We look for the shear strain between [110] and [001] that gives Ta (bcc) a Fermi velocity of 5.69 ×10⁵ m/s, within 0.01 ×10⁵ m/s, using revPBE calculations in Quantum ESPRESSO. For this exercise, the available settings are limited to 0, +1.12, +2.25 and +3.38 %.

Starting at 0 %, the result is 5.78 ×10⁵ m/s. Since the starting setting was an extreme one and its result came out too high, the search can only move in one direction. Trying +1.12 % gives 5.76 ×10⁵ m/s. Further along the same way, at +2.25 %, the result is 5.73 ×10⁵ m/s. A straight line through the last two runs reaches the target at about +3.8 %. The nearest available setting is +3.38 %, which gives 5.69 ×10⁵ m/s. Since this is within the tolerance, no further runs are needed. In total the search took four runs.